Target: a minimum direct gap of 0.89 eV for Al2Ga3InN6 (P3m1), within 0.01 eV. The setting to vary is the biaxial strain in the (11-20) plane. All runs use PBEsol in VASP 6.6.1. Only -1, 0, +1 and +2 % can be used. Other settings are not available for runs.

The opening run uses 0 %. It yields 1.02 eV. That is too high. The direction is not yet known. A second run goes at +2 %. It gives 0.76 eV.

A straight line through the last two runs reaches the target at about +1.0 %. The nearest available setting is +1 %. It gives 0.89 eV. The result meets the target of 0.89 eV within the tolerance. The search stops after three runs.